## Finding the strain along [100] under uniaxial stress that gives Sc2HfO5 (Cmc2_1) the volume per atom we want

To find the strain along [100] under uniaxial stress at which the volume per atom of Sc2HfO5 (Cmc2_1) comes to 13.06 Å³ (within 0.01 Å³), I did a series of PBEsol calculations with VASP 6.6.1. The setup allows runs at -3.6, -2.4, -1.2 and 0 %, but not at any other setting.

The first run, at -2.4 %, gave 13.12 Å³.

With the current value too high, and given that stretching a crystal usually gives it more volume, the sensible next step was -3.6 %. It produced 13.06 Å³. This lands close enough to the target of 13.06 Å³, and the search ended after two runs.